### Search among point defects in crystals that contain bromine for a target defect formation energy

Which of 10 point defects in crystals that contain bromine has a defect formation energy of 3.0 eV within 0.1 eV? Candidates are calculated one after the other with rVV10 in the unnamed plane-wave code. Values of maximum shift of a host atom for each candidate, from earlier calculations, are listed below.

| candidate | crystal structure | defect | max. shift of a host atom (Å) |
|---|---|---|---|
| Mg2FeBr5Cl | P3m1 | Mg vacancy (next to 6 Br), cell of 35 atoms | 0.09 |
| FeBr3 | R-3 | Fe vacancy, −2.4% biaxial strain in the (0001) plane, cell of 31 atoms | 0.23 |
| Mo2SBr2 | Cmcm | S interstitial, cell of 31 atoms | 1.56 |
| BiBrO | P4/nmm | Br vacancy, cell of 23 atoms | 0.05 |
| In2Bi2As3Br3 | – | Br vacancy (site 3 of 3), sheet, cell of 19 atoms | 1.57 |
| Ru2Br3Cl3 | Amm2 | Cl vacancy (site 1 of 2), cell of 31 atoms | 0.17 |
| CrSBr | Pmmn | Cr vacancy, cell of 35 atoms | 0.25 |
| GaNiS2Br2 | Pmm2 | S vacancy (site 2 of 2), cell of 23 atoms | 0.29 |
| PbBr2 | P3m1 | Br vacancy (site 2 of 6), cell of 35 atoms | 0.35 |
| ThCa2HfBr12 | Pmm2 | Br vacancy (site 1 of 8), cell of 31 atoms | 0.25 |

Earlier results show that defect formation energies of point defects in crystals that contain bromine mostly fall as their maximum shifts of a host atom rise. The choice of candidates follows this. For the Mg vacancy in Mg2FeBr5Cl, the first candidate, the calculated defect formation energy is 5.7 eV. Above target. Next is the S interstitial in Mo2SBr2, with a larger maximum shift of a host atom (1.56 Å). Result: 0.9 eV. The result falls short of the target. The next candidate has a smaller maximum shift of a host atom: the Br vacancy in PbBr2 (0.35 Å), which gives 3.0 eV. The crystal therefore matches the target, and no further candidates are needed.